At which strain along [100] under uniaxial stress does the transverse strain of Nb2CN (Imma) come to −0.28 %, within 0.03 %? The question is addressed by calculations with PBE, carried out in VASP. Runs can be carried out at -1, -0.5, +0.5 and +1 %, and at no other settings.

Starting at +0.5 %, the calculation returns −0.14 %. As the result is too high and a crystal that is stretched in one direction usually shrinks across it, the search moves to +1 %. That run gives −0.27 %. This lies within the tolerance, and the search ends.